### The band gap of CdCO3 (R-3c) as a function of biaxial strain in the (10-10) plane

The question here: at what biaxial strain in the (10-10) plane does the band gap of CdCO3 (R-3c) reach 2.740 eV, within 0.005 eV? We answer it with PBE calculations in the unnamed code. Calculations can be done at -3.6, -2.4, -1.2 and 0 % and at no other settings.

Starting at 0 %, we obtain 2.643 eV. We started at the edge of the range and landed too low. From here the search can only go one way, so we try -2.4 %. This gives 2.722 eV. Still short of the target, so we push on to -3.6 %, which gives 2.741 eV. That is within the tolerance, so the search ends here after three runs.